**Pressure required for a target density in Ta3AlCo8 (R3m)**

The target is a density of 12.3 g/cm³ for Ta3AlCo8 (R3m), within 0.1 g/cm³, and the setting to be found is the pressure. All runs use PBE in VASP 6.6.1. The available settings are limited to 0, 5, 10 and 15 GPa, and no runs are possible between or beyond them.

We start at 10 GPa, which gives 12.1 g/cm³. So far the result is too low. It is known that pressure raises the density, and this points to 15 GPa as the next setting. That run gives 12.3 g/cm³. This is within the tolerance, so the search ends here after two runs.